Sought is a crystal among 11 crystals that contain manganese whose bulk modulus lies within 5 GPa of 51 GPa. Calculations use HSE06 in the unnamed plane-wave code, one candidate after another. The formation energy of each candidate is known from earlier calculations:

```
candidate,structure,formation energy (eV/atom)
MnCd2Re5Ge4,Cmmm,0.323
MnZnF6,Fm-3m,-2.455
SrMnWO6,P312,-2.300
TiMnIrGe,F-43m,-0.407
MgMnF6,Fm-3m,-2.920
BaMnF6,Fm-3m,-3.119
MnCoRhGe,F-43m,-0.571
CaMnF6,Fm-3m,-3.103
MnNi4Ge3,Im-3m,-0.230
SrMnTeO6,P312,-1.828
MnCoIrGe,F-43m,-0.473
```

To choose the next candidate, use the trend seen earlier for crystals that contain manganese: those with a higher formation energy mostly have a higher bulk modulus.

For MnCd2Re5Ge4, the first candidate, the calculation gives 167 GPa.

To bring the value down, SrMnWO6 is taken next, since its formation energy is lower (-2.300 eV/atom). The result is 110 GPa.

Since the value is too high, the search moves to a lower formation energy. The choice is CaMnF6 (-3.103 eV/atom), which gives 61 GPa.

That is too high, so a crystal with a lower formation energy comes next: BaMnF6, with a formation energy of -3.119 eV/atom. It gives 44 GPa.

Based on the results so far and the search rule, the formation energy of the wanted crystal should lie between -3.119 eV/atom and -3.103 eV/atom. None of the untried candidates has a value there, so the search stops without a result. The closest value, 44 GPa, belongs to BaMnF6.